Searching among crystals of space group P3m1 that contain sulfur for a target volume per atom

Here the search runs over 11 crystals of space group P3m1 that contain sulfur, seeking a volume per atom of 20.020 Å³ within 0.400 Å³. We compute one candidate at a time, with PET-OMat-S in UPET.

As a guide, the following table lists the mean atomic mass of each candidate, which is known beforehand.

```
candidate   mean atomic mass (u)
Mg3SeS2                       36
Cd4TeSe2S                     96
Mg2Hg2SeS3                    78
Zn4Be4SeS7                    38
MgCdSeS                       62
Zn3Sn5SeS7                    68
MgZn2CdS4                     49
LiAlS2                        25
MgCdS2                        50
Zn6TeSeS4                     61
In2CS                         68
```

Among crystals of space group P3m1 that contain sulfur, a higher mean atomic mass has mostly gone together with a larger volume per atom in earlier results, and we use this to choose.

1. Our first choice is Zn3Sn5SeS7. Its volume per atom is 29.309 Å³.
2. To bring the value down, we pick LiAlS2, whose mean atomic mass of 25 u is lower. This yields 20.104 Å³.

This is the crystal we were looking for, and the search ends here.